Among 8 crystals that contain phosphorus, one with an effective electron mass of 0.286 mₑ within 0.010 mₑ is sought. The calculations use PBE+D3(BJ) in SIESTA 5.4.2, one candidate at a time. The crystal structures used here had been relaxed beforehand with PBE. Earlier calculations already provide band gap for all candidates, summarised in this table.

| candidate | structure | band gap (eV) |
|---|---|---|
| AlIn5AsP5 | P1 | 0.821 |
| Al2Ga3As4P | R3m | 0.833 |
| GaBP2 | I2_12_12_1 | 0.911 |
| AlGa2As2P | P3m1 | 0.884 |
| Ga7As6P | R3m | 0.415 |
| Al3In3AsP5 | P1 | 1.500 |
| Al5InAsP5 | R3 | 1.878 |
| Al4InAs2P3 | R3m | 1.353 |

For crystals that contain phosphorus, earlier results indicate that effective electron mass is mostly larger where band gap is larger. The search uses this to pick candidates.

A first calculation on Al4InAs2P3 yields 0.345 mₑ. Since the result is too high, GaBP2 is chosen next for its smaller band gap of 0.911 eV, and it gives 0.291 mₑ. Here the result is within the tolerance around the target 0.286 mₑ, so this is the crystal sought.